Identifying a crystal with a required effective electron mass among crystals of four elements

The aim of this search is to identify, among 9 crystals of four elements, one whose effective electron mass equals 0.22 mₑ to within 0.02 mₑ. Each candidate was calculated individually with GPAW at the PBE+D3 level. All calculations used structures that had been relaxed beforehand with PBE.

Each candidate's band gap is already known from earlier calculations, and the values are tabulated as follows.

```
candidate,band gap (eV)
Mg2Zn3CdO6 (P3m1),1.21
Cs2CdAu4S4 (Ibam),2.09
RbKIBr (P4/mmm),3.88
AlGa2InO6 (R3),2.38
ZnGa4CdO8 (C2/m),0.73
MgZnGe2O6 (C2/c),2.34
AlGaIn6P8 (P1),0.76
GaCuSeS (Cc),0.36
CsLuS2O8 (C2/m),5.62
```

For crystals of four elements, earlier calculations indicate that the effective electron mass is mostly larger where the band gap is larger. This relation informed the order in which candidates were examined.

The first candidate is MgZnGe2O6, for which the effective electron mass comes out at 0.30 mₑ.

Being above the target, this result points to a smaller band gap. Mg2Zn3CdO6, with 1.21 eV, was therefore calculated next and gives 0.22 mₑ.

The search thus ends with this crystal, whose value agrees with the target of 0.22 mₑ within the tolerance.